This problem asks for the pressure that brings the mean nearest-neighbour distance of LiAlSi (half-Heusler) to 2.536 Å, within 0.005 Å. Each run is a PBEsol calculation in SIESTA. Runs are possible at 0, 2.5, 5, 7.5 and 10 GPa, and at no intermediate or other setting.

The initial calculation at 5 GPa yields 2.510 Å.
The result so far is too low, and since pressure usually brings the atoms closer together, the setting 2.5 GPa is the appropriate next step. It gives 2.536 Å.
This result is acceptable within the tolerance, which ends the search.